Searching crystals that contain zirconium for a given formation energy

Target: formation energy equal to −3.23 eV/atom within 0.10 eV/atom, among 12 crystals that contain zirconium. Method PBE, code SIESTA 5.4.2, one candidate per run. The table lists the candidates and their mean atomic mass, which is known in advance.

| candidate | structure | mean atomic mass (u) |
|---|---|---|
| Zr3Sn | Pm-3n | 98.1 |
| Ba2ZrRuO6 | P4/mmm | 56.3 |
| Sr2ZrHfO6 | P2_1/c | 54.1 |
| BaSrZrHfO6 | F-43m | 59.1 |
| BaZr2PbO6 | Cmmm | 62.3 |
| ZrHfGe2 | Pmmn | 103.7 |
| Zr2HfNbSi4 | Pmmm | 70.8 |
| Zr3MoSi4 | Pm | 60.2 |
| ZrTiGe2 | P-6m2 | 71.1 |
| ZrSiO4 | P-4m2 | 30.6 |
| K2La2Zr3O10 | I4/mmm | 46.5 |
| BaZr2PbO6 | I-42m | 62.3 |

Among crystals that contain zirconium, a higher mean atomic mass has mostly gone with a higher formation energy in earlier results, so the search uses that.

The calculated formation energy of Zr3MoSi4, the first candidate, is −0.73 eV/atom.

Since the value is too high, a lower mean atomic mass is needed. K2La2Zr3O10, with 46.5 u, gives −3.18 eV/atom.

This crystal meets the target within the tolerance. Total: two runs.